### Finding the thickness of a film with (001) faces that gives KF (rock salt) the wanted electron affinity

Using PBEsol in VASP 6.6.1, I vary the thickness of a film with (001) faces until the electron affinity of KF (rock salt) is 0.787 eV to within 0.005 eV. For this, I am restricted to runs at 5.3, 10.6, 15.9 and 21.2 Å.

First setting tried: 21.2 Å. Result: 0.687 eV. My starting point was already at the end of the range, and the result there was too low. That leaves only one direction to go, so the next run was 15.9 Å, which gave 0.691 eV.

Still short of the target after a step the right way. I tried 5.3 Å, further on: 0.787 eV. That matches 0.787 eV within tolerance. Done.